For Cd3Se2S (R3), the volume per atom is to be brought to 27.513 Å³, within 0.060 Å³, by varying the biaxial strain in the (0001) plane. Calculations with Stillinger-Weber in LAMMPS supply the values. No setting other than 0, +1, +2 and +3 % is available for a run.

Run one is made at 0 % and gives 26.705 Å³. So far the result is too low. It is known that stretching a crystal usually gives it more volume. The search therefore moves to +1 %, which gives 27.095 Å³. A linear estimate from the last two results puts the target near +2.1 %. The closest setting available, +2 %, gives 27.479 Å³. This is within the tolerance, and the search ends.